We ask at which share of In replaced by Sc the mean nearest-neighbour distance of In2Si2O7 (C2/m) reaches 1.718 Å, within 0.001 Å. We answer this with PBEsol calculations in VASP. Calculations are available only at 0, 25, 50, 75 and 100 %.

At 0 %, the first calculation yields 1.724 Å. Starting from the end of the range gives a value that exceeds the target. All remaining settings lie on one side. The next choice is 50 %, giving 1.720 Å. A linear estimate places the target near 75 %. The closest available setting is 75 %. The run gives 1.718 Å. It matches 1.718 Å within the tolerance. The search ends after three runs.